Finding the pressure that gives Al2O3 (R-3c) its target mean nearest-neighbour distance

The question for Al2O3 (R-3c) is at which pressure its mean nearest-neighbour distance reaches 1.800 Å, within 0.001 Å. We answer it with rigid-ion Morse calculations in LAMMPS. The choice is restricted to the settings we can actually run, which are 0, 3, 6, 9 and 12 GPa.

First up is 12 GPa, giving 1.794 Å. So far the result is too low. We know that pressure usually brings the atoms closer together, so that points to 9 GPa as the next setting. It gives 1.800 Å. The search ends here after two runs: 9 GPa gives 1.800 Å, within tolerance of the target of 1.800 Å.